Calculations with PBE, performed in the unnamed plane-wave code, are used to determine the biaxial strain in the plane normal to [001] at which MgTe (wurtzite) attains a volume per atom of 33.8 Å³, within 0.1 Å³. The setting can take only the values -2.4, -1.8, -0.6 and 0 %, and no others are available for calculation.

A first calculation at 0 % gives a value of 34.5 Å³.
At this stage the result was too high. It is known that stretching a crystal usually gives it more volume. Accordingly, the search moved to -0.6 %, where the calculated value was 34.2 Å³.
The straight line through the two most recent points crosses the target at about -1.40 %. A run at -1.8 %, the nearest available setting, gives 33.8 Å³.
This result lies within the tolerance, and the search ended.

All calculations described above are summarized below in chronological order.

```
strain (%),volume per atom (Å³)
0,34.5
-0.6,34.2
-1.8,33.8
```